Calculations with PET-OMAD-S in UPET are used to find the pressure that brings the mean nearest-neighbour distance of V2MoS6 (P4_2/mnm) to 2.239 Å, within 0.002 Å. Calculations can be done at 0, 5, 10 and 15 GPa and at no other setting.

At 0 GPa, the first run gives 2.270 Å.

It is known that pressure usually brings the atoms closer together. With the current value too high, the search continues at 10 GPa, which yields 2.240 Å.

This is within the tolerance, and the search ends.